Goal: a density of 2.3 g/cm³, within 0.3 g/cm³, among 11 crystals that contain carbon. One candidate per run, calculated with AM05 in SIESTA. Each candidate is listed with its known mean atomic mass:

\begin{tabular}{lrr}
\hline
candidate & structure & mean atomic mass (u) \\
\hline
Ga4C3 & R-3m & 45.0 \\
ZrHfC2 & I4\_1/amd & 73.4 \\
TaNbC2 & P4/mmm & 74.5 \\
Si5Ge2C3 & R3m & 32.2 \\
NbSiC2 & P3m1 & 36.3 \\
NbMoSiC & Pmn2\_1 & 57.2 \\
NbSbCS & Imm2 & 64.7 \\
Li4Tl2CS & R-3m & 60.1 \\
Al4C3 & R-3m & 20.6 \\
In4C3 & R-3m & 70.8 \\
CaCN2 & R-3m & 20.0 \\
\hline
\end{tabular}

Earlier results for crystals that contain carbon indicate that those with a higher mean atomic mass mostly have a higher density, and the search uses this. The search starts with ZrHfC2, whose density comes out as 9.8 g/cm³. The result lies above the target, so the search moves to a lower mean atomic mass. CaCN2, at 20.0 u, gives 2.3 g/cm³. With this crystal the target 2.3 g/cm³ is met, and the search ends after two runs.